Finding the share of S replaced by Se that gives Li3PS4 (I-42m) a chosen mean nearest-neighbour distance

In this search, the setting that changes is the share of S replaced by Se, and the goal is a mean nearest-neighbour distance of 2.19 Å for Li3PS4 (I-42m), within 0.01 Å. All runs use LDA in the unnamed plane-wave code. The calculations can only be carried out at a fixed set of settings, namely 0, 25, 50, 75 and 100 %.

Starting at 75 %, the calculation returns 2.23 Å.

That is too high, and a single run does not show which way to move, so a second run is made at 25 %. It gives 2.19 Å.

This is close enough to the target of 2.19 Å, so the search stops after two runs.